### Which of the crystals that contain silicon has the wanted effective hole mass

Here's a search through 15 crystals that contain silicon for an effective hole mass of 0.578 mₑ (tolerance 0.090 mₑ). Each effective hole mass is an r2SCAN calculation in VASP, done one candidate at a time.

From earlier calculations we already know the minimum direct gap of every candidate:

| candidate | structure | minimum direct gap (eV) |
|---|---|---|
| HfSi2CO8 | P3 | 5.4 |
| SrSiAs2 | I-42d | 1.4 |
| HfSi2C3 | P3m1 | 0.9 |
| Si11C | C2 | 0.6 |
| Si5PbC6 | P31m | 2.9 |
| Si5Ge | P-3m1 | 1.4 |
| Si3SnO8 | Pmmm | 4.0 |
| K3SiH7 | P4/mbm | 3.6 |
| WSi2GeO8 | P3m1 | 2.7 |
| ZrSiGe2O6 | Amm2 | 3.5 |
| Si4SnC5 | Cm | 1.7 |
| ZrSi3O8 | C2/m | 3.6 |
| ZrHf2SiO8 | Cmmm | 3.2 |
| LuYSi2O7 | C2/c | 5.4 |
| SnSiO4 | P-42_1m | 2.9 |

What helps here is that, in earlier results for crystals that contain silicon, a larger minimum direct gap has mostly come with a larger effective hole mass. So the minimum direct gap can guide which one to check.

First up: SrSiAs2, with an effective hole mass of 0.303 mₑ.

Too low. Moving to a larger minimum direct gap, the next candidate is Si4SnC5 (1.7 eV), which gives 0.615 mₑ.

This crystal fits 0.578 mₑ, which means the search is over after two runs.